### WMoS4 (P-3m1): setting the minimum direct gap by adjusting the biaxial strain in the (0001) plane

You wanted to know what biaxial strain in the (0001) plane brings the minimum direct gap of WMoS4 (P-3m1) to 1.786 eV, give or take 0.020 eV. I ran PBE+D3(BJ) calculations in VASP 6.6.1 to find out. Bear in mind that the only settings available for runs are -3, -2, -1 and 0 %.

Starting at 0 %, I obtained 1.526 eV. The opening run took the setting at one limit of the range and fell short. Every remaining candidate therefore lay on one side, and -1 % came next, giving 1.648 eV. A straight line through the last two runs reaches the target at about -2.1 %. The nearest available setting is -2 %, which gave 1.777 eV. That falls within the tolerance, so no further runs were needed.

The table below gathers all of those runs, in the order they were made.

| strain (%) | minimum direct gap (eV) |
|---|---|
| 0 | 1.526 |
| -1 | 1.648 |
| -2 | 1.777 |